Finding the pressure that gives TaNb2P3 (I4/mmm) the wanted density

Using GPAW with PBEsol, I searched for the pressure at which the density of TaNb2P3 (I4/mmm) comes to 8.200 g/cm³, within 0.020 g/cm³. The settings we could run are 0, 4, 8 and 12 GPa. Nothing in between was computed.

At 8 GPa the result is 8.357 g/cm³. The value so far is too high. Since pressure raises the density, the next run goes to 0 GPa, which gives 8.025 g/cm³. A linear estimate gives about 4.2 GPa. The closest available setting is 4 GPa, with 8.199 g/cm³. That is within the tolerance, so the search stops here.